Which of 10 crystals of space group Imma that contain oxygen has a band gap of 1.238 eV, within 0.100 eV? The band gap is calculated for one candidate at a time, with PBEsol in VASP. The formation energy of every candidate is known from earlier calculations. We list them below.

| candidate | formation energy (eV/atom) |
|---|---|
| LaLuO3 | −3.5489 |
| LaGaO3 | −2.8120 |
| TiHgO3 | −1.9639 |
| LaInO3 | −2.5833 |
| BaHfTi2O7 | −3.1647 |
| LaAlO3 | −3.4545 |
| BaZrPb2O7 | −1.9155 |
| LuVO3 | −2.9236 |
| CrWO6 | −1.7858 |
| TiZnO3 | −2.4078 |

Earlier results for crystals of space group Imma that contain oxygen show a trend. Those with a higher formation energy mostly have a smaller band gap. We use this to guide the choice.

We start with CrWO6, which gives 0.000 eV.

Since the value is too low, we move to a lower formation energy. The candidate is TiZnO3 (−2.4078 eV/atom), which gives 1.871 eV.

Since the value is too high, we move to a higher formation energy. The candidate is TiHgO3 (−1.9639 eV/atom), which gives 1.277 eV.

The value fits the target within the tolerance. The search ends after three runs.